## Finding the pressure that gives Al4Te2SeS (P3m1) a target density

For Al4Te2SeS (P3m1), the pressure is varied until the density reaches 3.587 g/cm³ within 0.030 g/cm³. Each run is an r2SCAN+D4 calculation in the unnamed plane-wave code. No values are stored for settings other than 0, 2, 4 and 8 GPa.

First, at 8 GPa: 4.253 g/cm³. So far the result is too high, and pressure raises the density. This points to 2 GPa as the next setting. It gives 3.829 g/cm³. A linear estimate from the previous two runs gives about -1.4 GPa. Next comes 0 GPa, the nearest available setting, with 3.591 g/cm³. With the target of 3.587 g/cm³ met within the tolerance, the search ends.